**Searching crystals that contain potassium for a target minimum direct gap**

This section identifies which of 11 crystals that contain potassium has a minimum direct gap of 3.12 eV, within 0.08 eV. We calculated candidates one by one with RPBE in Quantum ESPRESSO. Structural relaxation had been done with PBE before these calculations. The known mean atomic mass of every candidate is listed below.

```
candidate  structure  mean atomic mass (u)
KAgO          I4/mmm                 54.32
K4ZnP2          R-3m                 40.53
KYTi2O6       P4/mmm                 31.97
K2MgSnF6        C2/m                 33.52
KNbO3            R3m                 36.00
K3SbTe4          R3c                 93.68
KTi2BiO6        Amm2                 43.98
KYTi2O6         Amm2                 31.97
KLaTi2O6        Amm2                 36.97
K2PtF6         P-3m1                 43.03
KScTi2O6        Amm2                 27.58
```

Among crystals that contain potassium, a higher mean atomic mass mostly goes with a smaller minimum direct gap, according to earlier results. This trend guided the search.

We began with KLaTi2O6, which gives 2.57 eV. To raise the result, we chose KScTi2O6, whose mean atomic mass is lower (27.58 u). This gives 3.18 eV. This is the crystal that was sought.